Selecting among crystals of space group Cm that contain nitrogen by their effective electron mass

The aim is to find, among 12 crystals of space group Cm that contain nitrogen, a crystal whose effective electron mass is 0.35 mₑ to within 0.01 mₑ. Candidates were calculated one after another using r2SCAN in the unnamed code.

The minimum direct gap of each candidate is known from earlier calculations and is listed in the table below.

| candidate | minimum direct gap (eV) |
|---|---|
| Y7AlN8 | 1.9 |
| GaIn3N4 | 0.3 |
| SiGe3Sn2N8 | 1.6 |
| YAl3Ga2N6 | 3.2 |
| Sc3AlGa2N6 | 2.6 |
| AlGa2In3N6 | 1.1 |
| Al2B3P2N3 | 1.9 |
| AlGaIn4N6 | 0.8 |
| AlGa3PN3 | 0.5 |
| Ga3SbN4 | 1.5 |
| YInB2N4 | 1.1 |
| ScAlGa4N6 | 2.8 |

Among crystals of space group Cm that contain nitrogen, a larger minimum direct gap has in earlier results mostly gone together with a larger effective electron mass, and the search makes use of this.

1. Starting with Y7AlN8, the result is 0.52 mₑ.
2. As the result exceeds the target, the search moves to a smaller minimum direct gap. The next candidate, AlGaIn4N6 (0.8 eV), yields 0.10 mₑ.
3. The last two results define a straight line. It reaches the target at a minimum direct gap of about 1.5 eV. Among those left, Ga3SbN4 is closest, at 1.5 eV, and gives 0.36 mₑ.

This is the crystal that was looked for, and the search concludes after three runs.